To establish the pressure that gives Ti (hcp) a volume per atom of 16.814 Å³, within 0.030 Å³, a series of optB88-vdW calculations is run in VASP. Calculations are available only at 0, 1.5, 3 and 4.5 GPa.

At 4.5 GPa, the starting point, the calculation gives 16.404 Å³.
Pressure lowers the volume per atom, as is known. As the value so far is too low, the search continues with 1.5 GPa, which produces 16.801 Å³.
With this result inside the tolerance, the search is complete after two runs.